## SrSe (rock salt): strain normal to the plane as controlled by biaxial strain in the (001) plane

Using optB88-vdW in CP2K, the biaxial strain in the (001) plane was adjusted from run to run to bring the strain normal to the plane of SrSe (rock salt) to 0.38 %, within 0.08 %. The available settings are limited to -3, -1.5, +1.5 and +3 %.

A first calculation at +3 % returns -0.81 %.
The value so far is too low. Since a crystal that is stretched in a plane usually gets thinner across it, the next run used +1.5 %, which gave -0.41 %.
A straight line through the last two runs reaches the target at about -1.5 %. The nearest available setting is -1.5 %, which gives 0.42 %.
As this is close enough to the target of 0.38 %, no further runs were needed.